At which biaxial strain in its plane does the ionisation energy of Sn2TeSe (single layer) come to 3.911 eV, within 0.020 eV? Calculations with PBEsol in VASP answer this. Only the settings -1, 0, +1 and +2 % are available for this search.

A first run at 0 % returns 4.062 eV. That exceeds the target. To learn which way to go, a second run at +2 % follows and returns 4.346 eV.

By a linear estimate from the last two runs, the target lies at about -1.1 %. At the nearest setting, -1 %, the result is 3.907 eV. This lies within the tolerance, so the search stops here.